In this exercise we look among 9 crystals of space group P4/mmm that contain ruthenium for one with a density of 11.1 g/cm³, within 0.2 g/cm³. The density is calculated for one candidate at a time with PBEsol in VASP 6.6.1. The mean atomic mass of every candidate is known in advance and is given in the following table.

| candidate | mean atomic mass (u) |
|---|---|
| Al4CuRu | 45 |
| Ca2TaRuO6 | 46 |
| Ce2AlRuO6 | 50 |
| MnGa2Ru | 74 |
| TiRu5W4 | 129 |
| Al5RuW2 | 75 |
| Co6PtRuC2 | 67 |
| Nb2CuRu | 88 |
| SrCaRu2O6 | 43 |

Earlier results for crystals of space group P4/mmm that contain ruthenium show that those with a higher mean atomic mass mostly have a higher density, and we use this to guide the choice of candidates.

We begin the search with MnGa2Ru, obtaining a density of 9.3 g/cm³. Too low. A crystal with a higher mean atomic mass should bring us closer, so we try Nb2CuRu with 88 u, which gives 9.6 g/cm³. That falls short of the target, so we move to TiRu5W4, which has a higher mean atomic mass of 129 u. The calculation gives 14.8 g/cm³. At this point the search comes to an end without finding the crystal it was meant to find. What we have learned so far, together with the guiding rule, narrows the expected mean atomic mass to the range from 88 u to 129 u, but no candidate left untried has a value in that range. Of all the crystals computed, Nb2CuRu came closest, with 9.6 g/cm³.